### Choosing the biaxial strain in the (0001) plane that gives Cd2Hg2Te3Se (R3m) a wanted mean nearest-neighbour distance

Here the task is to find which biaxial strain in the (0001) plane gives Cd2Hg2Te3Se (R3m) a mean nearest-neighbour distance of 2.761 Å, within 0.002 Å, and PET-MAD-S 1.6+D3(BJ) calculations in UPET do the work. What we have to work with is a fixed set of settings, namely -0.75, 0, +0.75 and +1.5 %.

The first run is at +1.5 %, and it comes out at 2.770 Å.

The value so far is too high, and since stretching a crystal usually moves its atoms apart, the next setting to try is 0 %, which gives 2.756 Å.

Following a straight line through the last two results lands us near +0.54 %. Running at the closest setting, +0.75 %, we get 2.764 Å.

No available setting reaches the target. Between 0 % and +0.75 %, which are neighbours, the results straddle 2.761 Å without either landing within the tolerance. The closer result belongs to +0.75 %, at 2.764 Å, and if we draw a straight line between the two points, the target falls at about +0.47 %.